### Searching films that contain magnesium for a chosen surface energy

We ask which of 8 films that contain magnesium has a surface energy of 0.851 J/m², within 0.020 J/m². The surface energy is calculated with SevenNet-0 in SevenNet 0.13.0, one candidate at a time. Each candidate's mean nearest-neighbour distance is known from earlier calculations. These values are shown below.

| candidate | crystal structure | film | mean nearest-neighbour distance (Å) |
|---|---|---|---|
| Li4Mg(100) | C2/m | 20.5 Å | 2.852 |
| MgTe(10-10) | wurtzite | 7.9 Å | 2.734 |
| MgSnO3(001) | C2/m | 6.0 Å | 1.989 |
| MgTiBi2O6(11-20) | R-3 | 11.3 Å | 2.029 |
| Mg3P2(11-20) | P-3m1 | 6.2 Å | 2.564 |
| MgGeP2(110) | I-42d | 6.1 Å | 2.351 |
| MgMnS2(010) | Cm | 7.3 Å | 2.388 |
| MgZnCdO3(11-20) | P3m1 | 6.3 Å | 2.002 |

Earlier results for films that contain magnesium show that those with a larger mean nearest-neighbour distance mostly have a lower surface energy. This trend guides the choice among the candidates.

The first candidate is MgGeP2(110), and its surface energy comes out as 0.654 J/m². That falls short of the target, which points to a smaller mean nearest-neighbour distance. The next candidate is MgTiBi2O6(11-20) (2.029 Å), and it yields 0.703 J/m². This is too low, so a crystal with a smaller mean nearest-neighbour distance is chosen next: MgSnO3(001), with a mean nearest-neighbour distance of 1.989 Å. It gives 0.837 J/m². The search thus ends with this crystal, which matches the target of 0.851 J/m² within the tolerance. In total it took three runs.